A lattice parameter a of 2.5933 Å, within 0.0020 Å, is targeted for NiCu (Cmmm) by varying the pressure. All runs were made in Quantum ESPRESSO 7.5 with PBE. Runs can only be performed at the following settings: 0, 3, 6, 9 and 12 GPa.

At 0 GPa, a value of 2.6136 Å is obtained.

The value so far is too high. Since pressure usually shortens the lattice parameters, the next run uses 6 GPa, which gives 2.5938 Å. The result is close enough to the target of 2.5933 Å, and two runs were needed in total.